### Finding the biaxial strain in the (0001) plane that sets the minimum direct gap of Al2O3 (R-3c)

We wish to know the biaxial strain in the (0001) plane at which the minimum direct gap of Al2O3 (R-3c) comes to 8.552 eV, give or take 0.040 eV. Calculations with G0W0@PBE, carried out in VASP, will settle the question. Before these calculations were made, each structure was relaxed using PBEsol. We are restricted to the settings 0, +0.75, +1.5 and +2.25 %, since runs are possible at these and at no others.

The first run, at 0 %, gives 8.836 eV. The opening run, at an extreme setting, gave too high a value. That leaves settings on a single side. Next is +1.5 %, with a result of 8.295 eV. A linear estimate from the last two runs puts the target at roughly +0.79 %. The nearest setting we can use is +0.75 %, and there the result is 8.566 eV. We are within the tolerance, so the search is complete.